The task is to find which of 12 crystals that contain cobalt has a degree of spin polarisation near the Fermi level of 47 %, within 2 %. For this, the degree of spin polarisation near the Fermi level of one candidate after another is calculated with r2SCAN, using the unnamed code. The crystal structures used here had been relaxed beforehand with a different method, PBEsol.

The table below gives the known mean atomic mass of all candidates.

| candidate | structure | mean atomic mass (u) |
|---|---|---|
| Fe2CoNi | P4/mmm | 57.3 |
| Fe4Co4CN | P4/mmm | 48.5 |
| CdCo3O4 | Pm | 44.2 |
| Pr2TiCoO6 | Fm-3m | 48.5 |
| CoRh | Amm2 | 80.9 |
| Fe2CoPd | P4/mmm | 69.3 |
| Fe2Co3Ni3 | Pmmm | 58.1 |
| Y2MnCoPb2 | P-4m2 | 117.7 |
| Mn4Co4CS | P4/mmm | 50.0 |
| NbMnTlCo | F-43m | 102.8 |
| CoCu4Ru | P4/mmm | 69.0 |
| Co3Se4 | C2/m | 70.4 |

Earlier results for crystals that contain cobalt show that those with a higher mean atomic mass mostly have a lower degree of spin polarisation near the Fermi level. This is used to guide the choice of the next candidate.

The search is started with CdCo3O4. Its degree of spin polarisation near the Fermi level comes out as 73 %.

A higher mean atomic mass should bring the value down, so CoCu4Ru is chosen, with 69.0 u. Its result is 47 %.

This crystal is therefore the one that was looked for, and the search is complete.